# Finding a crystal with a target volume per atom among crystals with the rock-salt structure

The task: find, among 11 crystals with the rock-salt structure, a crystal whose volume per atom comes within 0.9 Å³ of 23.3 Å³. SIESTA 5.4.2 computes one candidate after the other with vdW-DF-cx.

For each candidate, the table lists the mean atomic mass, which is known beforehand.

```json
[
  {"candidate": "MgTe", "mean atomic mass (u)": 75.95},
  {"candidate": "CuSe", "mean atomic mass (u)": 71.26},
  {"candidate": "MgO", "mean atomic mass (u)": 20.15},
  {"candidate": "MgS", "mean atomic mass (u)": 28.18},
  {"candidate": "PbTe", "mean atomic mass (u)": 167.40},
  {"candidate": "LaSb", "mean atomic mass (u)": 130.34},
  {"candidate": "NbC", "mean atomic mass (u)": 52.46},
  {"candidate": "NaSi", "mean atomic mass (u)": 25.54},
  {"candidate": "AgBr", "mean atomic mass (u)": 93.89},
  {"candidate": "MgSe", "mean atomic mass (u)": 51.64},
  {"candidate": "NaBr", "mean atomic mass (u)": 51.45}
]
```

Earlier data on crystals with the rock-salt structure suggest that the mean atomic mass and the volume per atom rise together: a higher mean atomic mass mostly comes with a larger volume per atom. The choice of candidates follows this.

1. The search starts with CuSe. Its volume per atom is 17.1 Å³.
2. That is too low, so we pick a crystal with a higher mean atomic mass: AgBr, with 93.89 u. It gives 23.7 Å³.

AgBr meets the target with 23.7 Å³, after two runs.